Among 12 crystals of space group P-6m2, a crystal with a formation energy of -0.3002 eV/atom, within 0.0500 eV/atom, was sought. Candidates were calculated one after another using PBEsol in VASP. The candidates and their known mean atomic mass were as follows.

```
candidate	mean atomic mass (u)
K2ZnCdBi2	112.3
Fe4HgPb	105.2
Ni3Pd	70.6
Zr2V	77.8
NbCuAg2O4	54.5
Cu3Pb	99.5
Au2PdSn	154.8
Cu3Ag3Sn2	94.0
NbVPC	46.7
Au2SnBi	180.4
V6GePb	73.2
MgCo6Si2Ge4	55.7
```

In earlier results for crystals of space group P-6m2, a higher formation energy was mostly found where the mean atomic mass was higher. This trend guided the search.

For the first candidate, Ni3Pd, the calculated formation energy was 0.1039 eV/atom. The result was above the target, so the next candidate had a lower mean atomic mass. This was NbVPC (46.7 u), which gave -0.8217 eV/atom. A straight line through the last two results put the target at a mean atomic mass of about 60.2 u. Of the remaining candidates, MgCo6Si2Ge4 came nearest, with 55.7 u, and it gave -0.4017 eV/atom. Outcome of the search: no match. Following the results and the rule used to choose candidates, the mean atomic mass of the wanted crystal was expected to lie between 55.7 u and 70.6 u. No untried candidate was in that window. The closest value, -0.4017 eV/atom, came from MgCo6Si2Ge4.